Solution: choosing the strain along the line at right angles to a shortest lattice vector under uniaxial stress that gives GeS2 (single layer) its wanted electron affinity

The task is to find the strain along the line at right angles to a shortest lattice vector under uniaxial stress at which GeS2 (single layer) has an electron affinity of 4.16 eV, within 0.02 eV. The runs use PBEsol in GPAW 26.7.0. The setting must be one of -1.5, 0, +1.5 and +3 %, as no other runs are possible.

At +3 %, the first run gives 4.50 eV.

At the outermost setting the value was already too high. The remaining settings therefore all lie on one side, and 0 % comes next, giving 4.16 eV. Since this lies within the tolerance of the target value, no further runs are needed.